A change in volume per atom of −5.2 %, within 0.2 %, is targeted for MnB2 (P6/mmm) by varying the pressure. All runs were made in VASP with PBEsol. The available settings are limited to 5, 10, 15 and 20 GPa.

A first calculation was made at 5 GPa, giving −1.9 %.

A result that is too high at the edge of the range leaves only one direction open. Accordingly, 10 GPa was chosen next, giving −3.6 %.

The linear estimate based on the last two points is about 14.7 GPa. Since 15 GPa is the nearest setting that can be used, it was run next and yields −5.2 %.

The target of −5.2 % is thus met within tolerance, and the search stops here.